The mean nearest-neighbour distance of Si3GeSnC3 (P3m1) depends on the pressure, and the task is to find the setting at which it equals 1.9925 Å within 0.0020 Å. All calculations use r2SCAN in VASP 6.6.1. The calculations are possible at the settings 0, 3, 6, 9 and 12 GPa and at no others.

Starting at 12 GPa, the calculation returns 1.9470 Å. Pressure usually brings the atoms closer together, as is known from physics. With the current value too low, this fixes the side on which the next setting lies, and 6 GPa was therefore run. Its result was 1.9684 Å.

A straight line through the last two results reaches the target at about -0.8 GPa. The nearest available setting is 0 GPa, which gives 1.9920 Å. This result lies close enough to the target, so no further runs are needed.